The question is this. At what biaxial strain in the (0001) plane does the minimum direct gap of Si3N4 (P6_3/m) reach 4.189 eV, within 0.009 eV? We answer it with PBEsol+D3(BJ) calculations in SIESTA 5.4.2. Runs are only possible at -1, -0.5, 0, +0.5 and +1 %.

To begin, we take 0 %. This yields 4.285 eV. That is too high. A second point is needed to see the trend. At -1 % the value is 4.193 eV. That lies within the tolerance. The search is complete after two runs.